For TiGeO3 (Amm2), we vary the pressure until the density matches 5.02 g/cm³ within 0.03 g/cm³. All runs use PBE in GPAW. The available settings are limited to 0, 4, 8 and 16 GPa.

Our starting point is 0 GPa, with a result of 4.43 g/cm³. So far the result is too low. From physics, pressure raises the density. This points to 4 GPa, and the run gives 4.63 g/cm³.

A linear estimate from the last two runs places the target near 11.8 GPa. We run the closest available setting, 8 GPa, and obtain 4.78 g/cm³. The last two runs define a straight line that meets the target at about 14.4 GPa. We therefore calculate at 16 GPa, the nearest option, which gives 5.03 g/cm³. The result meets the target of 5.02 g/cm³ within the tolerance, so the search stops after four runs.